This search looks for the biaxial strain in the (0001) plane that brings the mean nearest-neighbour distance of InHg (R-3m) to 3.0040 Å. A deviation of up to 0.0010 Å is accepted. All runs use PET-OMAD-S in UPET. The set of possible settings was limited to -2.4, -1.2, 0, +1.2 and +2.4 %.

At 0 %, the calculation yields 3.0075 Å. The target is lower than this. A second point at +2.4 % is taken to find the direction. It returns 3.0017 Å.

A straight line through the last two runs reaches the target at about +1.4 %. The nearest available setting is +1.2 %. It gives 3.0043 Å. The tolerance is met, and the search stops after three runs.